Which of 8 crystals that contain gallium has an effective hole mass of 0.351 mₑ, within 0.009 mₑ? We calculate the effective hole mass one candidate at a time with PBE in Elk. All calculations start from structures relaxed earlier with PBEsol.

Earlier work has given us the band gap for all candidates, shown in the following table.

| candidate | structure | band gap (eV) |
|---|---|---|
| Ga2CS | R3m | 0.881 |
| ScGaN2 | P-4m2 | 1.963 |
| GaN | zinc blende | 1.764 |
| GaP | zinc blende | 1.581 |
| GaAl3As4 | P-43m | 1.130 |
| GaN | wurtzite | 1.952 |
| GaAlSb2 | P-4m2 | 0.464 |
| Al2GaBAs4 | P-42m | 0.539 |

We let earlier results for crystals that contain gallium guide the choice. In those, the ones with a larger band gap mostly have a larger effective hole mass.

1. For GaP, the first candidate, we obtain 0.214 mₑ.
2. Too low. We move to GaN (zinc blende), whose band gap is larger at 1.764 eV, and get 0.356 mₑ.

With this result within the tolerance, we have found our crystal after two runs in total.